This search looks for the share of F replaced by H at which the band gap of BaClF (P4/nmm) comes to 3.74 eV, within 0.06 eV, using PBE+D3(BJ) in VASP 6.6.1. All calculations use structures relaxed beforehand with PBE. We can run calculations only at 0, 25, 50, 75 and 100 %.

A first run at 100 % returns 3.49 eV. Because the first run already sits at an extreme setting and its value is too low, the search can only move in one direction. The next run takes 75 % and yields 3.77 eV. The result matches the target of 3.74 eV within the tolerance, and the search stops after two runs. To reach exactly 3.74 eV, interpolation between the runs suggests a setting of about 77.7 %.